# Finding the share of Se replaced by S that gives Cd4TeSe3 (Pmm2) a chosen lattice parameter b

The share of Se replaced by S is varied until the lattice parameter b of Cd4TeSe3 (Pmm2), calculated with PBEsol in VASP 6.6.1, lies within 0.010 Å of 8.680 Å. The choice is limited to 0, 33.3, 66.7 and 100 %, since runs are possible only there.

A first run at 100 % yields 8.498 Å. Too low at the end of the range: the first run leaves only one side to search. Running 66.7 % next gives 8.582 Å. Through the last two results, a straight line meets the target at about 28 %, so the next run is at 33.3 %. It gives 8.678 Å. The search therefore ends, since the result is within the tolerance.